### Which pressure gives MnGe (P2_13) the wanted shortest interatomic distance

This entry searches for the pressure at which MnGe (P2_13) has a shortest interatomic distance of 2.337 Å, within 0.003 Å. All runs use PBEsol in the unnamed code. Runs are available only at -2, -1, 0, 0.3, 1.5, 3, 5, 7.5 and 10 GPa.

First run: 0 GPa, giving 2.384 Å. The value is too high, and pressure usually brings the atoms closer together. So 1.5 GPa comes next. It gives 2.377 Å. A straight line through the last two runs reaches the target at about 10.07 GPa. The nearest setting available is 10 GPa. It gives 2.322 Å. A straight line through the two latest runs meets the target at about 7.68 GPa. At 7.5 GPa, the nearest setting, the run gives 2.329 Å. By a straight line through the last two results, the target lies near 4.64 GPa. So the next run is at 5 GPa. It gives 2.336 Å. That is close enough to 2.337 Å. Search done after five runs.